The question is which of 11 crystals of space group R3 has a band gap of 0.52 eV, to within 0.10 eV. We answer it with r2SCAN+rVV10 calculations in the unnamed code, one candidate at a time.

The table below lists the volume per atom of each candidate from earlier calculations.

| candidate | volume per atom (Å³) |
|---|---|
| Li2VBiO6 | 10.82 |
| PdIClO8 | 14.23 |
| TiGaCl6 | 23.69 |
| AlGa5N6 | 11.14 |
| AlGaIn2O6 | 10.50 |
| Zn2GeSnO6 | 10.51 |
| Ti3Te5Se | 26.60 |
| MgZnSn2O6 | 11.25 |
| ScIn3O6 | 12.39 |
| PbSb2O6 | 14.42 |
| ScTi2BiO6 | 11.70 |

Earlier results for crystals of space group R3 show that those with a larger volume per atom mostly have a smaller band gap, and this trend guides the choice among the candidates.

1. A first calculation for ScIn3O6 gives 2.79 eV.
2. Being above the target, this points to a crystal with a larger volume per atom, and Ti3Te5Se, at 26.60 Å³, yields 0.00 eV.
3. A linear estimate from the last two points suggests a volume per atom near 23.95 Å³. The closest remaining candidate is TiGaCl6, at 23.69 Å³, giving 0.49 eV.

The result identifies this crystal as the one sought.